Our target is a volume per atom of 11.233 Å³ for GaAlN2 (P3m1), with a tolerance of 0.100 Å³. The setting we vary is the share of Ga replaced by B, and each run uses PBE in VASP 6.6.1. In this workflow the setting can take the values 0, 33.3, 66.7 and 100 % and nothing in between.

At 33.3 %, the first calculation gives 10.063 Å³.
The value is too low. With only one run we cannot tell the direction, so we try 100 % next and get 8.348 Å³.
The direction was wrong, so we go to the other side, to 0 %, and obtain 11.194 Å³.
This meets the target within the tolerance, and the search is complete after three runs.

The table below lists every run described above, in the order in which it was made.

| share replaced (%) | volume per atom (Å³) |
|---|---|
| 33.3 | 10.063 |
| 100 | 8.348 |
| 0 | 11.194 |